### Progress on finding a wanted maximum zone-centre phonon frequency without LO shift among crystals of space group R32

Which of 12 crystals of space group R32 has a maximum zone-centre phonon frequency without LO shift of 742.48 cm⁻¹, within 20.00 cm⁻¹? We calculate the maximum zone-centre phonon frequency without LO shift one candidate at a time with MACE-MPA-0 in MACE 0.3.16. Earlier calculations provide the mean nearest-neighbour distance of each candidate, listed below.

```
candidate   mean nearest-neighbour distance (Å)
LiCuRu2O6                                  1.91
SrHfAl2O6                                  1.97
SrAl2B2Se7                                 2.13
AlGaO3                                     1.91
LuSc2BiO6                                  2.13
Ta3Nb3Sn2                                  2.73
ScGaO3                                     2.01
YScAl2O6                                   1.95
Ni3S2                                      2.23
ScFeO3                                     2.04
IrRu5                                      2.67
SrTi3O6                                    2.00
```

The choice follows a trend from earlier results for crystals of space group R32: where the mean nearest-neighbour distance is larger, the maximum zone-centre phonon frequency without LO shift is mostly lower. For Ta3Nb3Sn2, the first candidate, we get 141.22 cm⁻¹. Too low. We therefore turn to YScAl2O6, whose mean nearest-neighbour distance is smaller at 1.95 Å, and obtain 748.93 cm⁻¹. This crystal is the one the search looks for, so it ends here.